## Finding the biaxial strain in the (110) plane that gives MgO (rock salt) the wanted maximum zone-centre phonon frequency without LO shift

The aim is to locate the biaxial strain in the (110) plane for which MgO (rock salt) has a maximum zone-centre phonon frequency without LO shift of 387.05 cm⁻¹, accurate to 2.00 cm⁻¹, and GPAW 26.7.0 calculations at the PBEsol level serve this purpose. Only the settings -0.8, 0, +0.8 and +1.6 % are accessible to the calculations, which restricts the comparison to these points.

The opening run is made at +1.6 % and returns 380.10 cm⁻¹. A value that is too low at the very end of the range leaves only the settings on one side to be tried, and the search accordingly moved to 0 %, where the result was 391.64 cm⁻¹. The last two results, joined by a straight line, point to a setting of about +0.64 %. The nearest one, +0.8 %, gives 386.12 cm⁻¹. The result is therefore close enough to the target, and the search concluded after three runs.